# Searching crystals that contain zinc for a target band gap

Task: among 12 crystals that contain zinc, find one with a band gap of 2.61 eV, within 0.10 eV. I compute one candidate at a time, using r2SCAN in GPAW.

From previous calculations, the candidates have the following mean nearest-neighbour distances:

```
candidate	mean nearest-neighbour distance (Å)
HfZnCu2Se4 (I-42m)	2.4459
MgZnO2 (Cmmm)	1.9454
Mg3ZnSe4 (Cmmm)	2.7003
Zn6Te5Se (P31m)	2.5606
MgZn2O3 (I4/mmm)	2.1184
ZnGaInTe4 (I-4)	2.6692
MgZn (Pmma)	2.8114
HgZnTe2 (P3m1)	2.6969
CaZn6CdS8 (P-42m)	2.3816
CeZnCu (Imm2)	2.7353
ZnCd3TeSe3 (Amm2)	2.5756
Zn6P3I2Br (P31m)	2.3889
```

Among crystals that contain zinc, a larger mean nearest-neighbour distance has mostly gone with a smaller band gap in earlier results. This guides my choice. The first calculation, for ZnGaInTe4, gives 1.43 eV. That is below the target. Next is CaZn6CdS8, with a smaller mean nearest-neighbour distance of 2.3816 Å. Result: 2.46 eV. Below target. The next choice is MgZn2O3, with a smaller mean nearest-neighbour distance of 2.1184 Å, giving 2.25 eV. The result for MgZn2O3 moved away from the target, against the rule of thumb. So the mean nearest-neighbour distance is not all that counts. I continue. Since the value is too low, we move to a smaller mean nearest-neighbour distance. The candidate is MgZnO2 (1.9454 Å), which gives 2.60 eV. That is the crystal sought. I needed four runs to find it.